The search concerns 12 crystals of space group Pm-3m that contain nitrogen, and the goal is a bulk modulus of 45 GPa, within 10 GPa. With PBEsol in Quantum ESPRESSO, the candidates are calculated one at a time.

The table that follows lists the mean nearest-neighbour distance of each candidate, taken from earlier calculations.

| candidate | mean nearest-neighbour distance (Å) |
|---|---|
| Hf3CuN4 | 2.22 |
| Sc4SN3 | 2.33 |
| ZrHf3N4 | 2.26 |
| La3ScN | 2.76 |
| Ca3SbN | 2.60 |
| Sr3NCl3 | 2.83 |
| ZrIn3N4 | 2.33 |
| Zr4C3N | 2.32 |
| Ti3NbN4 | 2.13 |
| Sc3InN4 | 2.26 |
| TiAl3N4 | 2.05 |
| Sr3BiN | 2.80 |

Among crystals of space group Pm-3m that contain nitrogen, a larger mean nearest-neighbour distance has mostly gone together with a lower bulk modulus in earlier results, and the search makes use of this. The first candidate is Zr4C3N, whose bulk modulus comes out at 246 GPa. This is too high, so a crystal with a larger mean nearest-neighbour distance comes next: Sr3NCl3, with 2.83 Å. It gives 47 GPa. This crystal is the one sought, and the search ends after two runs.